For TiAg (P4/nmm), the share of Ti replaced by Hf is varied until the lattice parameter a reaches 2.9041 Å within 0.0030 Å. Each run is a PBEsol calculation in VASP 6.6.1. Results are available for 0, 6.25, 12.5 and 25 %, and nowhere in between.

Starting at 6.25 % gives a value of 2.8862 Å.

The value is below the target. With only one run, the direction is not yet known, so 25 % is tried next and gives 2.9247 Å.

A straight line through the last two runs reaches the target at about 15.0 %. The nearest available setting is 12.5 %, which gives 2.9028 Å.

With the target of 2.9041 Å met within the tolerance, the search ends.